**Finding a wanted formation energy among crystals that contain magnesium**

Which of 8 crystals that contain magnesium has a formation energy of -2.1657 eV/atom, within 0.0700 eV/atom? To answer this, the formation energy is computed with LDA, using SIESTA, for one candidate at a time.

Earlier calculations give the mean nearest-neighbour distance of each candidate, as listed in the following table.

```
candidate          mean nearest-neighbour distance (Å)
Mg2SbBr (R3m)                                   2.7244
CaMg2BiN (P4/mmm)                               2.4179
MgSnO2 (P2_1/m)                                 2.0319
MgScAu2 (Heusler)                               2.8312
MgGeO3 (Cmcm)                                   1.9318
MgZnSi2O6 (Cm)                                  1.6943
Ca4Mg7Zn (Amm2)                                 3.0778
Mg2ZnCdS2O2 (Pm)                                2.0826
```

Earlier results for crystals that contain magnesium indicate that the mean nearest-neighbour distance and the formation energy mostly rise together. Candidates with a larger mean nearest-neighbour distance are therefore expected to have a higher formation energy.

1. The first calculation is made for Mg2SbBr and yields -0.6708 eV/atom.
2. The result lies above the target, so the search turns to MgGeO3, whose mean nearest-neighbour distance of 1.9318 Å is smaller. Its calculated value is -2.4782 eV/atom.
3. The last two results, joined by a straight line, indicate a mean nearest-neighbour distance of about 2.0688 Å. The next candidate is therefore Mg2ZnCdS2O2, whose mean nearest-neighbour distance of 2.0826 Å is closest, and the calculation gives -1.6174 eV/atom.
4. A linear estimate from the last two results suggests a mean nearest-neighbour distance of roughly 1.9865 Å. The closest remaining candidate is MgSnO2 (2.0319 Å), which yields -2.0794 eV/atom.

The interval from 1.9318 Å to 2.0319 Å is where, according to the results and the guiding rule, the mean nearest-neighbour distance of the wanted crystal should lie. None of the candidates not yet computed falls inside it, and the search therefore ended without a result. Its closest approach was MgSnO2, at -2.0794 eV/atom.